Which of 14 crystals with the half-Heusler structure has a lattice parameter a of 5.8290 Å, within 0.0300 Å? We calculate the lattice parameter a for one candidate at a time with r2SCAN in the unnamed plane-wave code. The candidates and their known mean atomic mass are as follows.

| candidate | mean atomic mass (u) |
|---|---|
| InCuSn | 99.0 |
| PtRhSi | 108.7 |
| RbNaSe | 62.5 |
| GdPtSb | 158.0 |
| DyPtBi | 188.9 |
| ScPdSb | 91.0 |
| MgCuBi | 98.9 |
| YPtBi | 164.3 |
| FeNiSb | 78.8 |
| ErNiSb | 115.9 |
| TiPdSi | 60.8 |
| YNiBi | 118.9 |
| PdGeAs | 84.7 |
| YPdBi | 134.8 |

The choice is guided by earlier results for crystals with the half-Heusler structure: those whose mean atomic mass is higher mostly have a lattice parameter a that is larger.

1. We begin with YNiBi, whose lattice parameter a comes out as 6.4494 Å.
2. Too high, so a lower mean atomic mass is called for. The next choice is RbNaSe, at 62.5 u, and it yields 7.5520 Å.
3. Against the rule of thumb, the result for RbNaSe moved away from the target, so the mean atomic mass is clearly not all that counts. The search continues. Since the result is above the target, the next candidate should have a lower mean atomic mass. We pick TiPdSi (60.8 u), which gives 5.8430 Å.

It therefore matches the target of 5.8290 Å, and the search is complete.